Pressure required for a target maximum zone-centre phonon frequency without LO shift of Sn2TeSe (R-3m)

Target: a maximum zone-centre phonon frequency without LO shift of 142.8 cm⁻¹ for Sn2TeSe (R-3m), within 1.0 cm⁻¹, set by pressure. Runs use PET-OMat-S in UPET. Calculations are available only at 0, 1.5, 3 and 6 GPa.

A first run at 0 GPa yields 117.5 cm⁻¹. The first run sat at one end of the settings and fell short of the target. Only one side is left to search, so 1.5 GPa comes next, with 124.4 cm⁻¹. By a straight line through the last two results, the target lies at about 5.5 GPa. Run at the nearest setting, 6 GPa: 142.1 cm⁻¹. The target 142.8 cm⁻¹ is met within the tolerance, which ends the search after three runs.